At which thickness of a film with (11-20) faces does the band gap of HfSiC2 (P3m1) come to 1.43 eV, give or take 0.02 eV? We answer this with r2SCAN runs in GPAW. The available settings are limited to 5, 6.7, 8.4 and 10.1 Å, and the answer must be sought among these.

Starting point 5 Å, result 0.65 eV. First run was at the edge of the available settings, and the value fell short. That leaves only settings on one side to try. Running 6.7 Å next: 1.39 eV. That moved toward the target but fell short, so a run further on at 8.4 Å gives 1.44 eV. That matches 1.43 eV within the tolerance. Search finished.